The question here is at which pressure the mean nearest-neighbour distance of SnSiO4 (Pmma) reaches 1.692 Å, within 0.001 Å, and we answer it with r2SCAN calculations in VASP. We're limited here, because the only settings available for a run are 0, 1.5, 3, 4.5 and 6 GPa.

Beginning at 0 GPa, the result is 1.705 Å. What we have so far is too high. Physics helps here: pressure usually brings the atoms closer together. Following that, the next setting is 3 GPa, and it gives 1.692 Å. So we have hit the target of 1.692 Å within the tolerance, and it took two runs in total.